# Search over biaxial strain in the (001) plane for a chosen exciton binding energy in ZnO2 (Pa-3)

Question: at which biaxial strain in the (001) plane does the exciton binding energy of ZnO2 (Pa-3) reach 1.000 eV, within 0.005 eV? Answered by calculations with HSE06+BSE in VASP. The crystal structures were relaxed beforehand with HSE06. The calculations can be done at 0, +1, +2 and +3 % and at no other settings.

Run 1, at +3 %, gives 0.969 eV. The starting setting was the end of the available range, and its value was too low. The search can move in one direction only. Next: +1 %, giving 1.028 eV. A linear estimate gives about +1.9 %. Run at +2 %, nearest possible: 1.000 eV. That meets the target 1.000 eV within tolerance. Search stopped after three runs.